The question here is which of 9 crystals of four elements has a band gap of 0.495 eV, within 0.050 eV. I calculated the band gap for one candidate at a time with MS2 in GPAW. The geometry of each crystal comes from a prior relaxation with r2SCAN. The mean atomic mass of each candidate is already known and is listed below.

```
candidate	structure	mean atomic mass (u)
Ga2In2AsN3	P3m1	60.75
AlGaIn6Te8	Amm2	112.90
CdSiSbAs	I2_12_12_1	84.29
Al4CoNiPt2	Pm	76.96
AlGa4InAs6	P3m1	72.52
Al3BSb2As2	Amm2	60.64
ScAlBN3	P3m1	20.79
Mn2SeSO8	Amm2	29.07
TaWSi3Ge	Cm	86.95
```

For crystals of four elements, earlier results indicate that the band gap is mostly smaller where the mean atomic mass is higher. I chose the candidates accordingly. A first calculation for AlGaIn6Te8 gave 0.221 eV. With the result too low, a lower mean atomic mass was called for, and TaWSi3Ge (86.95 u) came next, giving 0.000 eV. The result for TaWSi3Ge moved away from the target, against the rule of thumb, so the mean atomic mass is not all that counts. As the result was below the target, the next candidate needed a lower mean atomic mass. AlGa4InAs6, with 72.52 u, gave 0.474 eV. That places the crystal within the tolerance, and the search among the candidates ended there.